Choosing the biaxial strain in the (0001) plane for a wanted band gap of GaN (wurtzite)

Aim: find the biaxial strain in the (0001) plane at which GaN (wurtzite) has a band gap of 3.11 eV, within 0.02 eV, using GLLB-SC in GPAW 26.7.0. The structures were relaxed beforehand with PBEsol, a different method. Settings are limited to -1.6, -0.8, 0, +0.8 and +1.6 %.

The search starts at −0.8 %, which gives 3.28 eV. That is too high, and one run does not show which way to go, so a second run follows at 0 %: 3.23 eV.

From the last two runs, a straight line points to about +1.92 %. Running at the nearest setting, +1.6 %, gives 2.97 eV. Drawing a straight line through the last two results puts the target near +0.74 %. The closest available setting is +0.8 %, which gives 3.12 eV. The result is within tolerance, which ends the search after four runs.